Screening crystals that contain tin for a chosen formation energy

Which of 9 crystals that contain tin has a formation energy of -0.4628 eV/atom, within 0.0600 eV/atom? We calculate the formation energy one candidate at a time with PBE in Quantum ESPRESSO 7.5. The table lists the mean nearest-neighbour distance of each candidate from earlier calculations.

```
candidate,structure,mean nearest-neighbour distance (Å)
SnPbSe2,R-3m,3.05
ZnSn2Se3,P-3m1,2.88
GeSnO4,C2,1.85
Ba2TiSnO6,P4/mmm,2.18
Ba4Sn5PbO15,P4/mmm,2.25
Ba2SnPbO6,I4/m,2.25
Mg2GeSnO6,R3,1.98
ZnCd2SnO4,Pmm2,2.09
Mg2SnPCl3,P4/mmm,2.72
```

Earlier results for crystals that contain tin show that a larger mean nearest-neighbour distance mostly goes with a higher formation energy. This guides the choice. The first candidate is Ba4Sn5PbO15. Its formation energy comes out as -1.9646 eV/atom. Since the result is too low, the next candidate has a larger mean nearest-neighbour distance: SnPbSe2, at 3.05 Å, giving -0.5013 eV/atom. This is the crystal we wanted. We stop here.